Calculations with LDA in VASP were used to find the biaxial strain in the (11-20) plane at which the volume per atom of VBC (P-6m2) is 7.21 Å³, within 0.02 Å³. There are no runs outside -1.2, 0, +1.2 and +2.4 %, so intermediate settings cannot be checked.

At 0 % the result is 7.32 Å³. Current result: too high. Stretching a crystal usually gives it more volume, so the correction points one way, and -1.2 % is the next run. It gives 7.20 Å³. The target was 7.21 Å³, and this result is within the tolerance, which ends the search. For exactly 7.21 Å³, interpolation between the runs gives about -1.10 %.